**Search among crystals of space group C2 for a target refractive index**

Among 12 crystals of space group C2, one with a refractive index of 1.849, within 0.070, was sought. Each candidate was calculated in turn with PBE in VASP 6.6.1. Before the search, the minimum direct gap of each candidate was already known from earlier calculations:

```json
[
  {"candidate": "Zr2GeO6", "minimum direct gap (eV)": 4.6},
  {"candidate": "Mg2Se3C2O3", "minimum direct gap (eV)": 2.3},
  {"candidate": "Si3CO8", "minimum direct gap (eV)": 5.8},
  {"candidate": "HfSi2O6", "minimum direct gap (eV)": 5.3},
  {"candidate": "LiScAs2O7", "minimum direct gap (eV)": 3.6},
  {"candidate": "Al2B3As5", "minimum direct gap (eV)": 1.6},
  {"candidate": "SiO2", "minimum direct gap (eV)": 5.6},
  {"candidate": "Al2B3P5", "minimum direct gap (eV)": 1.7},
  {"candidate": "Si3GeO8", "minimum direct gap (eV)": 4.7},
  {"candidate": "Na2AlInSi4O12", "minimum direct gap (eV)": 4.3},
  {"candidate": "SiGe3O8", "minimum direct gap (eV)": 3.6},
  {"candidate": "Ti2GeO6", "minimum direct gap (eV)": 3.7}
]
```

In earlier results for crystals of space group C2, those with a larger minimum direct gap mostly had a lower refractive index, and this trend guided the search. The first candidate was Zr2GeO6, with a refractive index of 1.686. This was too low, so a crystal with a smaller minimum direct gap came next: Na2AlInSi4O12, with a minimum direct gap of 4.3 eV. It gave 1.719. The result was below the target, and the next candidate was chosen with a smaller minimum direct gap. This was Ti2GeO6 (3.7 eV), which gave 1.828. This crystal satisfied the target within the tolerance, and no further candidates were checked.